Target: a shear modulus of 7 GPa, within 1 GPa. Candidates: 9 crystals of space group R3m that contain bromine. Each is calculated in turn with PET-OMat-S in UPET.

The table below gives the formation energy of every candidate. These values come from earlier calculations.

```
candidate	formation energy (eV/atom)
AlCuBrN	0.0251
Na3LiBrCl3	-1.8339
Cu2IBr	-0.2884
Li2IBr	-1.4987
NiAgAsBr	-0.0935
In2Ni3PBr	-0.2366
NaTiBrN	-1.0317
CuAgBr2	-0.3916
Y2MgP2Br2	-1.3300
```

The choice follows a trend seen in earlier results for crystals of space group R3m that contain bromine. There, a higher formation energy mostly means a higher shear modulus.

Run 1 is NiAgAsBr. Its shear modulus comes out as 13 GPa. Too high. Next is a crystal with a lower formation energy, CuAgBr2 at -0.3916 eV/atom. Result: 7 GPa. This is the crystal searched for. The search ends.